Which of 15 crystals that contain aluminium has a band gap of 2.612 eV, within 0.100 eV? I calculate the band gap with B3LYP in the unnamed code, one candidate at a time. For the structures themselves I relied on a prior relaxation with PBE. The mean atomic mass is known for all candidates. The table below shows it.

| candidate | mean atomic mass (u) |
|---|---|
| AlGa2InS6 (Cm) | 47 |
| AlCuSe2 (I-42d) | 62 |
| Sc4AlInN6 (Cmmm) | 34 |
| AlGa2InO6 (Cm) | 38 |
| Al3In3Sb2AsP3 (P31m) | 70 |
| AlN (WC type) | 20 |
| AlIn5N6 (Pmm2) | 57 |
| Al2BiAs (P-4m2) | 84 |
| AlGa2In2As2P3 (Cm) | 64 |
| Y2Sc3AlN6 (C2/m) | 35 |
| Y2Sc2AlIn3N8 (P2) | 47 |
| AlGa2InSe6 (Cm) | 76 |
| Al3Ga2As2P3 (Cm) | 46 |
| AlN (NiAs type) | 20 |
| Al2AsP (P-4m2) | 40 |

Among crystals that contain aluminium, earlier results show that a higher mean atomic mass mostly comes with a smaller band gap. So I use the mean atomic mass to decide which candidate to try. I begin the search with AlGa2In2As2P3 and obtain 1.674 eV. Since the value is too low, I move to Y2Sc2AlIn3N8, whose mean atomic mass is lower at 47 u. The result is 2.523 eV. With this result I have found the crystal I was looking for.